## Adjusting the band gap of H3C4S2NO (P-1) by pressure

Using HISS in the unnamed code, we look for the pressure at which H3C4S2NO (P-1) reaches a band gap of 2.04 eV, allowing a deviation of 0.01 eV. These calculations start from structures relaxed with HSE06+D3, not with the method used for the properties themselves. Runs exist for 0, 0.5, 1 and 1.5 GPa and for no other settings, so the question has to be answered on this grid.

Our first run is at 0 GPa. It gives 2.29 eV. Since the first run, made at the end of the range, gave a value that was too high, every setting that could lower it lies on the same side. We take 1 GPa next and find 2.11 eV. From a straight line through the two latest points, the target should lie near 1.39 GPa. The closest setting available, 1.5 GPa, yields 2.04 eV. Since this lies within the tolerance, no further runs are needed. In total the search took three runs.